### Finding a target effective electron mass among crystals of four elements

To find a crystal with an effective electron mass of 0.38 mₑ, within 0.03 mₑ, candidates from a set of 12 crystals of four elements are calculated one by one. The calculations use PBEsol in GPAW 26.7.0. Earlier calculations give the band gap for every candidate, as shown in the following table.

```
candidate   structure  band gap (eV)
SrCaZr2O6        Imm2           3.72
YScAg2H8          I-4           0.79
Zn2CdHgTe4       P3m1           0.33
MgZnSi2O6          R3           4.55
AlGa4SbAs4         Cm           0.37
BaSrBi4O12       P2/m           1.45
Mg2InCuS4       I-42m           1.14
ZrHfGe2O8        P422           3.63
Sr2ZrHfO6        Amm2           3.57
GePbB2O6          R-3           3.60
K2Na2H3Cl      I4/mmm           2.51
Na2ZnSiO4      C222_1           3.16
```

Within crystals of four elements, previous results show a link between the two properties: a larger band gap mostly means a larger effective electron mass. The next candidate is chosen with this in mind.

SrCaZr2O6 is calculated first, with a result of 0.71 mₑ.

Too high, so the next choice is K2Na2H3Cl, whose band gap is smaller (2.51 eV). The result is 0.56 mₑ.

A linear estimate from the last two results places the target near a band gap of 1.06 eV. The closest remaining candidate is Mg2InCuS4, at 1.14 eV. It gives 0.18 mₑ.

Drawing a straight line through the last two points gives a band gap of roughly 1.86 eV for the target, and the nearest remaining candidate, BaSrBi4O12 (1.45 eV), yields 0.40 mₑ.

It matches the target of 0.38 mₑ, so the search ends here.